To find a crystal with a lattice parameter a of 5.45 Å, within 0.01 Å, among 11 crystals of space group P4/mbm that contain oxygen, we calculate the lattice parameter a of the candidates one by one, with MACE-MPA-0 in MACE. For every candidate we already have the mean atomic mass, and the table gives it.

| candidate | mean atomic mass (u) |
|---|---|
| NbRuPb2O6 | 70 |
| Sr2ZrTiO6 | 41 |
| Sr2MgWO6 | 48 |
| PbTiO3 | 61 |
| Sr2ZrHfO6 | 54 |
| SrZrO3 | 45 |
| La2AlGaO6 | 47 |
| AgNbO3 | 50 |
| LiNbO3 | 30 |
| NaSbO3 | 39 |
| ScAlO3 | 24 |

Earlier results for crystals of space group P4/mbm that contain oxygen show that those with a higher mean atomic mass mostly have a larger lattice parameter a, and this guides the choice.

1. First we calculate Sr2MgWO6 and obtain 5.61 Å.
2. Since the value is too high, we pick a candidate with a lower mean atomic mass. That is NaSbO3, at 39 u, which yields 5.47 Å.
3. The result exceeds the target. Next comes LiNbO3, with a lower mean atomic mass of 30 u, and it gives 5.45 Å.

That matches the target of 5.45 Å, so this crystal is the one sought.